We search for the share of Sn replaced by Sb that brings the distance to the site's neighbours of Si3GeSn4 (Pm) to 2.6661 Å within 0.0030 Å, using SevenNet-l3i5 in SevenNet 0.13.0. The available runs cover 0, 6.25, 12.5 and 25 % and no settings in between.

The first run, at 25 %, gives 2.7202 Å. The search opens at the extreme end of the range, and the result there is too high. That leaves settings on one side only. We run 6.25 % next and obtain 2.6880 Å. That moves toward the target but falls short, so we continue to 0 % and get 2.6657 Å. This lies within the tolerance around the target of 2.6661 Å, so the search stops after three runs.